Our aim was to locate the thickness of a film with (110) faces at which MgCuBi (half-Heusler) has a mean nearest-neighbour distance of 2.599 Å, allowing a deviation of 0.004 Å, and we did this through a series of PBEsol calculations in GPAW. The set of settings we were able to run comprises 4.5, 6.7, 9 and 11.2 Å and nothing else.

At 9 Å, the first calculation returned 2.671 Å. Since the value was above the target and one run alone gave no indication of direction, we tried 11.2 Å next and obtained 2.682 Å. Since the previous step led away from the target, the next run was placed on the opposite side, at 6.7 Å, giving 2.667 Å. The value moved toward the target but did not reach it, so we pushed on to 4.5 Å and obtained 2.600 Å. The result matches the target of 2.599 Å within the tolerance, and with four runs made the search was finished.